Goal: find the strain along [001] under uniaxial stress at which the volume per atom of Ta3Nb2VAs3P3 (C2) reaches 16.675 Å³, within 0.020 Å³. We run r2SCAN calculations in VASP. The only settings we can calculate are 0, +1.5, +3 and +4.5 %.

The run at +3 % gives 16.546 Å³. The current value is too low. Because stretching a crystal usually gives it more volume, the search continues with +4.5 % and gets 16.669 Å³. That lies close enough to 16.675 Å³, and the search ends after two runs.